## Selection among crystals that contain lutetium by formation energy

Objective: identify which of 9 crystals that contain lutetium has a formation energy of -3.4570 eV/atom, within 0.1000 eV/atom. The formation energy is calculated with PW91 in SIESTA 5.4.2, one candidate at a time.

Known volumes per atom of the candidates, from earlier calculations, are as follows.

```
candidate    structure  volume per atom (Å³)
LuAuGe          P6_3mc                  20.5
LiLuO2        I4_1/amd                  12.2
LuTaO4            P2_1                  11.9
LuSc2BiO6          R32                  13.0
LaLuO3            R-3c                  15.1
LuAl2      cubic Laves                  19.3
Lu2O3            P-3m1                  13.0
LuPdGe          P6_3mc                  19.3
Lu2O3             C2/m                  13.2
```

The choice of candidate follows a trend seen in earlier results for crystals that contain lutetium. There, a larger volume per atom mostly comes with a higher formation energy. Starting with LuSc2BiO6, the calculated formation energy is -2.9536 eV/atom. Since the value exceeds the target, LuTaO4 is chosen next for its smaller volume per atom of 11.9 Å³. Result: -3.3652 eV/atom. This is the crystal sought, and the search ends.